### Determination of the strain along [100] under uniaxial stress that yields a target volume per atom in AuTe2Cl (Cmcm)

At which strain along [100] under uniaxial stress does the volume per atom of AuTe2Cl (Cmcm) attain 28.390 Å³, within a tolerance of 0.006 Å³? This question is addressed by PET-OMat-S calculations in UPET. In the present work, only the settings -0.5, 0, +0.5 and +1 % were accessible to calculation.

The first run, at 0 %, gives 28.351 Å³.

The current value is too low. As stretching a crystal usually gives it more volume, the appropriate next setting is +0.5 %, for which the calculation returned 28.393 Å³. This value lies within the tolerance, and the search therefore ends after two runs.